Using PBE in VASP 6.6.1, I searched for the share of Al replaced by Ga that brings the band gap of ScAl2InO6 (R3) to 2.528 eV, within 0.040 eV. The available settings are 0, 25, 50, 75 and 100 %. No runs are possible between or beyond these values.

At 0 %, the first run gave 3.352 eV. My first run used a setting at one end of the available range, and its value was already too high. That left only the settings on one side, so I ran 50 % next, which gave 3.116 eV.

The last step went the right way but not far enough, so I went on to 75 %. It gave 2.759 eV. Following a straight line through the last two runs leads to about 91 %. The nearest available setting, 100 %, gave 2.556 eV. Since this lies within the tolerance, no further runs were needed. The search took four runs in total.

All runs mentioned so far are listed below in the order in which they were run.

| share replaced (%) | band gap (eV) |
|---|---|
| 0 | 3.352 |
| 50 | 3.116 |
| 75 | 2.759 |
| 100 | 2.556 |